Out of 11 crystals with the half-Heusler structure that contain antimony, one is sought whose shear modulus equals 75.16 GPa within 2.00 GPa. The shear modulus is computed candidate by candidate with r2SCAN in GPAW 26.7.0.

For each candidate, earlier calculations provide the volume per atom. They are summarised below.

```
candidate,volume per atom (Å³)
ScPdSb,21.31
YPtSb,23.77
YPdSb,23.70
ScNiSb,18.70
ScPtSb,21.39
YNiSb,21.09
LiZnSb,21.24
NbFeSb,17.35
TaFeSb,17.29
LuNiSb,20.08
LiMgSb,21.22
```

Among crystals with the half-Heusler structure that contain antimony, a larger volume per atom mostly goes with a smaller value of the shear modulus, according to earlier results. The search uses this relation.

1. For the first candidate, LuNiSb, the shear modulus is 68.79 GPa.
2. The value falls short of the target, so the search moves to a smaller volume per atom. The next candidate, NbFeSb, has 17.35 Å³. It yields 88.43 GPa.
3. Drawing a straight line through the two latest results gives a volume per atom of roughly 19.19 Å³. Among those left, ScNiSb lies nearest, at 18.70 Å³. It yields 74.33 GPa.

This is the crystal that was looked for. No further candidate needs to be examined.